Setting the volume per atom of MoSe2 (R3m) by biaxial strain in the (0001) plane

At what biaxial strain in the (0001) plane does the volume per atom of MoSe2 (R3m) come to 19.78 Å³, to within 0.02 Å³? I looked for it with LDA, run in CP2K 2026.2. I can only run it at -0.5, 0, +0.5 and +1 %.

At 0 %, the first result is 19.65 Å³.

The current value is too low. The relevant fact here is that stretching a crystal usually gives it more volume. Following it, the next setting is +0.5 %. That run gives 19.77 Å³.

This one is within the tolerance. The search is finished.